### Finding the biaxial strain in the (100) plane at which GeSnSb4Te8 (C2/m) reaches a target density

The task is to find the biaxial strain in the (100) plane at which GeSnSb4Te8 (C2/m) has a density of 6.39 g/cm³, to within 0.01 g/cm³. Each run uses rev-vdW-DF2 in VASP. Runs can only be done at -1, 0, +1 and +2 %. Nothing in between is available.

A first run at 0 % gives a value of 6.33 g/cm³. So far the result is too low. It is known that stretching a crystal usually lowers its density. This points to -1 % as the next setting, and it gives 6.38 g/cm³. That is close enough to the target of 6.39 g/cm³, so the search stops here after two runs.